Using r2SCAN in VASP 6.6.1, we look for the biaxial strain in the (10-10) plane that brings the band gap of Li2WGeO6 (R-3) to 2.63 eV, within 0.02 eV. The crystal structures were relaxed beforehand with PBE, and these calculations start from those structures. Now, runs can be done at 0, +1.2, +2.4 and +3.6 %, but not at any other setting.

The first run is at 0 %, and it comes out at 3.02 eV. The first run lay at the limit of the available settings, and its value is too high. Of the settings left, +1.2 % is taken next. The result is 2.90 eV. From the last two runs, a straight line suggests about +3.9 %. So +3.6 % is next, being the nearest we have, and it comes out at 2.64 eV. That is close enough, and with three runs made the search is finished.